The task is to find which of 11 crystals that contain gallium has a formation energy of -1.6712 eV/atom, within 0.0500 eV/atom. The formation energy is calculated for one candidate at a time with MACE-MPA-0+D3(BJ) in MACE 0.3.16. Values of volume per atom for each candidate, from earlier calculations, are listed below.

```
candidate,volume per atom (Å³)
Al2Ga4Sb3P3 (P-4m2),24.0
Al4Ga2In2Te3Se5 (Pm),28.0
Al2GaInN4 (Pmm2),11.8
ZnAlGaO4 (Imma),10.1
AlGaIn2Se6 (Cm),24.3
AlGaS3 (R32),17.6
Ga3AsP2 (Imm2),21.1
Al6GaAs7 (R3m),22.8
Sc3GaN4 (R-3m),10.7
GaAgCl4 (C2/m),23.7
ZnGa2S4 (R3m),19.9
```

Earlier results show that formation energies of crystals that contain gallium mostly rise with their volumes per atom. The choice of candidates follows this. First run: Al2Ga4Sb3P3, with a formation energy of -0.2341 eV/atom. The result exceeds the target. The next candidate has a smaller volume per atom: ZnAlGaO4 (10.1 Å³), which gives -2.4095 eV/atom. Below target. Next is ZnGa2S4, with a larger volume per atom (19.9 Å³). Result: -0.7170 eV/atom. Above target. Next is Sc3GaN4, with a smaller volume per atom (10.7 Å³). Result: -1.6390 eV/atom. This meets the target of -1.6712 eV/atom, so the search ends with this crystal after four runs.